Selecting among crystals that contain tin by effective hole mass

Among 12 crystals that contain tin, the one with an effective hole mass of 3.22 mₑ, within 0.10 mₑ, was sought by calculating one candidate after another with PW91 in SIESTA. For each candidate, the band gap is already known from previous calculations and is shown below.

```
candidate            band gap (eV)
SrSnS2 (Pmm2)                0.366
SrHfTiSnO6 (Pmm2)            1.741
Si3SnO8 (C2)                 3.091
Si2GeSnO8 (P1)               2.740
Cs2Sn2Br3Cl3 (Amm2)          0.873
Si2GeSnO8 (C2)               2.975
Sr3ZrSn2O9 (Cmmm)            1.901
Cs2SnPbBr3Cl3 (Pm)           1.331
SiSn3O8 (Cmmm)               0.420
Si2SnC3 (P3m1)               0.723
HfGeSn2O8 (Immm)             0.819
CdSn3O4 (Cm)                 0.397
```

Among crystals that contain tin, a larger band gap has mostly gone along with a larger effective hole mass in earlier results, which served as a guide in this search.

Sr3ZrSn2O9 is taken first, and its effective hole mass comes to 1.18 mₑ. As the result falls short of the target, Si3SnO8, with a larger band gap of 3.091 eV, is calculated next and gives 3.18 mₑ. This crystal meets the target within the tolerance and ends the search.